The goal is a formation energy of -1.832 eV/atom, with a tolerance of 0.060 eV/atom. We go through 11 crystals of three elements one at a time and calculate the formation energy with PBEsol in VASP 6.6.1. For all candidates, the mean atomic mass is available beforehand, as listed below.

| candidate | mean atomic mass (u) |
|---|---|
| AgAsF4 (Pmn2_1) | 43 |
| ZnRu2Si (P4/mmm) | 74 |
| Ti7IrSi8 (Pm) | 47 |
| Nb2RuC (P6_3/mmc) | 75 |
| TlSbF8 (Amm2) | 48 |
| YScN2 (Imma) | 40 |
| MnCrO4 (P2_1/m) | 28 |
| SrIn2P2 (P6_3/mmc) | 76 |
| CdCS3 (R-3c) | 44 |
| SrGa2Te4 (Cccm) | 105 |
| Na2BrCl (P4/mmm) | 40 |

Earlier results for crystals of three elements show that those with a higher mean atomic mass mostly have a higher formation energy. This guides the choice of the next candidate.

1. First, we calculate Nb2RuC and obtain -0.378 eV/atom.
2. Too high, so we turn to MnCrO4, whose mean atomic mass of 28 u is lower. It gives -1.832 eV/atom.

That identifies the crystal in question, which ends the search after two runs.